## Density among crystals of space group Imm2

We search 12 crystals of space group Imm2 for a density of 2.616 g/cm³, within 0.200 g/cm³. The calculations use PET-OMat-S+D3(BJ) in UPET 0.3.1. One candidate is done at a time. The mean atomic mass is known for all of them. It is listed below.

```
candidate    mean atomic mass (u)
AlB7N8                      13.42
MoSeS                       68.99
Al2InP2N                    40.79
W3MoSe8                    106.60
Al4GaP5                     33.25
YScAlN3                     33.81
AlGa4In2Sb7                 99.13
YScGaN3                     40.93
Ge3Sn3N8                    49.01
Hf3Si3N8                    52.27
YScInN3                     48.45
BaCaZr2O6                   45.59
```

In crystals of space group Imm2, the density is mostly higher where the mean atomic mass is higher. Earlier results show this, and we use it to choose.

The first candidate is MoSeS. Its density comes out at 6.168 g/cm³. Too high. Next comes a crystal with a lower mean atomic mass, AlB7N8 (13.42 u). Result: 2.393 g/cm³. The result is below the target. So the next pick is YScAlN3, with a higher mean atomic mass of 33.81 u. It gives 4.903 g/cm³. Since the result is too high, the next candidate has a lower mean atomic mass. This is Al4GaP5, with 33.25 u. Its result: 2.728 g/cm³. This crystal matches the target 2.616 g/cm³. The search stops after four runs.